## Finding the biaxial strain in the (0001) plane at which ZrNCl (R-3m) reaches a target minimum direct gap

To locate the biaxial strain in the (0001) plane at which ZrNCl (R-3m) attains a minimum direct gap of 3.60 eV within 0.04 eV, we performed HSE06 calculations in VASP at several settings. The structures used here were not relaxed in the present calculations but had previously been relaxed with r2SCAN+D3(BJ). Runs are available at -4.5, -3, -1.5 and 0 % and at no other setting.

We begin at 0 %, where the calculation yields 3.21 eV.

With the first run placed at the outermost setting and its result below the target, every remaining candidate lies on one side. The next step is -3 %, and it gives 3.52 eV.

The last step went in the right direction but not far enough, so we continue further to -4.5 %, which gives 3.72 eV.

The search ends without a setting that satisfies the tolerance. Settings -4.5 % and -3 % are neighbours and their results enclose the target of 3.60 eV, yet both miss it by more than allowed. Interpolating linearly between them places the target near -3.6 %, while the closest actual result, 3.52 eV, belongs to -3 %.